Calculations with r2SCAN, run in the unnamed plane-wave code, are used here to find the share of In replaced by Al that brings the transverse speed of sound of InN (zinc blende) to 3.2 km/s within 0.2 km/s. Here the choice is restricted: a run can be set up at 25, 50, 75 and 100 %, but nowhere else.

The search opens at 50 %, with a result of 3.9 km/s. This lies above the target. A second run at 25 % is needed to find the direction, and it gives 3.3 km/s. With that, the target of 3.2 km/s is met within the tolerance after two runs.